At which biaxial strain in the (001) plane does NiSi (Pnma) have a mean nearest-neighbour distance of 2.274 Å? Tolerance 0.002 Å. Runs use PBEsol in VASP. Settings are limited to -2.4, -1.2, 0, +1.2 and +2.4 %. Other values cannot be run.

Initial setting 0 %. Got 2.265 Å. The result is too low. From physics, stretching a crystal usually moves its atoms apart. So the search goes to +1.2 %. It gives 2.274 Å. Close enough to 2.274 Å. Search done after two runs.